### Finding the biaxial strain in the (100) plane that gives MgZn7O8 (Cm) a set volume per atom

The task: find the biaxial strain in the (100) plane that gives MgZn7O8 (Cm) a volume per atom of 11.68 Å³, within 0.01 Å³. We calculate with rigid-ion Morse in LAMMPS. The runs exist for -1.6, -0.8, 0, +0.8 and +1.6 %, and for no other settings.

The first run, at +1.6 %, gives 11.83 Å³. Here stretching a crystal usually gives it more volume. Our result is too high, so +0.8 % is the sensible next step. It yields 11.76 Å³. A straight line through the last two runs reaches the target at about -0.11 %. The nearest available setting is 0 %. It gives 11.68 Å³. This is close enough. We end the search here.